At which pressure does the minimum direct gap of SiC (wurtzite) reach 4.030 eV, within 0.008 eV? Calculations with PBE+D3(BJ) in SIESTA 5.4.2 answer this. We can compute the crystal only at 0, 5, 10, 15 and 20 GPa.

The search opens at 20 GPa with a result of 4.105 eV.

No setting lies past the first one, and that first run gives a value that is too high. The search therefore turns to the remaining side and tries 15 GPa, which produces 4.072 eV.

Fitting a straight line to the last two runs, we expect the target at about 8.6 GPa. The run at 10 GPa, the nearest setting, returns 4.035 eV.

This result lies close enough to the target of 4.030 eV, and the search ends after three runs.